The question is at which thickness of a film with (001) faces the mean nearest-neighbour distance of W2MoSi6 (Immm) reaches 2.5578 Å, within 0.0020 Å. I answered it with PBE calculations in Quantum ESPRESSO. The choice is limited to 4.8, 9.7, 14.5 and 19.4 Å, so any answer has to be one of those.

A first calculation at 19.4 Å comes out at 2.5906 Å. Too high on the first try, and that try was already at one end of the range. So the remaining candidates all lie on one side, and the next run uses 14.5 Å, giving 2.5859 Å. That step went the right way but not far enough, so the next run is further on, at 9.7 Å. It gives 2.5716 Å. The direction was right, but the change was too small. Going further, to 4.8 Å, gives 2.5565 Å. That is within the tolerance, so the search stops here.